Mean nearest-neighbour distance of ZnBeO2 (I-42d) as a function of thickness of a film with (110) faces

Sought: the thickness of a film with (110) faces that gives ZnBeO2 (I-42d) a mean nearest-neighbour distance of 1.678 Å, within 0.002 Å. All runs were made with SevenNet-0 in SevenNet 0.13.0. No settings other than 4.6, 6.1, 7.6 and 9.1 Å were considered in the calculations.

At 9.1 Å, the first run yields 1.703 Å.

The extreme setting used first gave too high a value. Consequently, only the settings on one side were left to be tried, and the run with 6.1 Å followed, yielding 1.678 Å.

This value lies within the tolerance, so the search was concluded after two runs.